Aim: among 10 crystals that contain titanium, find one with a density of states near the Fermi level of 0.53 states/eV per atom (tolerance 0.02 states/eV per atom). Each candidate is calculated in turn with r2SCAN+SOC, using the unnamed plane-wave code. Before these runs the structures were relaxed with a different method, PBEsol. Candidates with their known mean atomic mass:

```json
[
  {"candidate": "HfTi3N4 (Pm-3m)", "mean atomic mass (u)": 47.26},
  {"candidate": "Ti3TaSi3Ge (Pm)", "mean atomic mass (u)": 60.18},
  {"candidate": "TiGe (I-4m2)", "mean atomic mass (u)": 60.25},
  {"candidate": "TiTaAl6 (C2/m)", "mean atomic mass (u)": 48.84},
  {"candidate": "TiAlRu2 (Heusler)", "mean atomic mass (u)": 69.25},
  {"candidate": "TiRu2Mo (P4/mmm)", "mean atomic mass (u)": 86.49},
  {"candidate": "HfTiC (Cmmm)", "mean atomic mass (u)": 79.46},
  {"candidate": "HfTi2N3 (P-3m1)", "mean atomic mass (u)": 52.71},
  {"candidate": "HfTiN (Cmmm)", "mean atomic mass (u)": 80.12},
  {"candidate": "HfTiCN (R3m)", "mean atomic mass (u)": 63.09}
]
```

Earlier results for crystals that contain titanium show that those with a higher mean atomic mass mostly have a higher density of states near the Fermi level. Used this to choose the next candidate.

1. For HfTi3N4, taken first, the calculated density of states near the Fermi level is 0.42 states/eV per atom.
2. Going to a higher mean atomic mass because the value is too low: HfTi2N3, mean atomic mass 52.71 u, result 0.34 states/eV per atom.
3. Against the rule of thumb, HfTi2N3 ends up further from the target. Evidently the mean atomic mass alone does not decide it. Continuing the search. Going to a higher mean atomic mass because the value is too low: TiAlRu2, mean atomic mass 69.25 u, result 0.84 states/eV per atom.
4. The last two results, joined by a straight line, meet the target at a mean atomic mass of about 59.00 u. Of the remaining crystals, Ti3TaSi3Ge (60.18 u) is closest. It gives 0.54 states/eV per atom.

This crystal meets the target of 0.53 states/eV per atom. Search ended after four runs.